At what biaxial strain in the (100) plane does the volume per atom of NbCr2WN2 (P4/nmm) reach 10.946 Å³, within 0.020 Å³? Calculations with PBEsol in SIESTA 5.4.2 answer the question. Runs were possible at a fixed set of values, namely -1.5, -0.75, 0, +0.75 and +1.5 %.

We start at -0.75 %. The result is 10.637 Å³.

The result is too low. Basic physics says that stretching a crystal usually gives it more volume. This makes 0 % the sensible next setting. It returns 10.735 Å³.

A straight line through the last two runs reaches the target at about +1.61 %. The nearest available setting is +1.5 %, which gives 10.938 Å³.

That is within the tolerance, so the search ends here.

Here are all the runs, in the order they were carried out.

```
strain (%)  volume per atom (Å³)
-0.75                     10.637
0                         10.735
1.5                       10.938
```